For ScGaN2 (P3m1), the biaxial strain in the (11-20) plane is sought at which the band gap comes to 1.8 eV, with a tolerance of 0.1 eV. Each run uses LDA as implemented in CP2K. The available runs are restricted to the settings 0, +1.5, +3 and +4.5 %.

The first run, at +1.5 %, gives 2.2 eV.

The value is too high, but one run alone does not indicate the direction of change, so a second run follows at 0 %, giving 2.3 eV.

The direction of the last step was wrong. A run at +3 %, on the other side, gives 2.1 eV.

The last step moved in the right direction but not far enough. The next run, at +4.5 %, goes further and gives 1.8 eV.

This meets the target within the tolerance, and the search is concluded.